Our question is which of 8 films with (11-20) faces has a work function of 4.860 eV, allowing a tolerance of 0.080 eV. We calculate the work function with r2SCAN in GPAW, one candidate after another.

The table below lists the mean nearest-neighbour distance of all candidates, taken from calculations done earlier.

| candidate | crystal structure | film | mean nearest-neighbour distance (Å) |
|---|---|---|---|
| NbS(11-20) | WC type | 8.2 Å | 2.4859 |
| NbP(11-20) | WC type | 8.2 Å | 2.4891 |
| Zr(11-20) | hcp | 9.6 Å | 3.0587 |
| MoP(11-20) | WC type | 4.8 Å | 2.3975 |
| BaAlSi(11-20) | P-6m2 | 10.7 Å | 2.8174 |
| MoB2(11-20) | P6/mmm | 6.0 Å | 1.9307 |
| Al4CuRu(11-20) | R-3m | 4.1 Å | 2.4340 |
| AlGeP(11-20) | P3m1 | 5.9 Å | 2.3538 |

Earlier results for films with (11-20) faces show that those with a larger mean nearest-neighbour distance mostly have a smaller work function, and we can use this to guide our choice.

For Al4CuRu(11-20), the first candidate, the result is 4.378 eV. That falls short of the target, so we move to a smaller mean nearest-neighbour distance and calculate AlGeP(11-20) (2.3538 Å). The result is 5.175 eV. A linear estimate from the last two results gives a mean nearest-neighbour distance of about 2.3855 Å. The closest remaining candidate is MoP(11-20), at 2.3975 Å. The result is 4.838 eV. So this is the crystal we were looking for, with a result close enough to 4.860 eV. The search took three runs.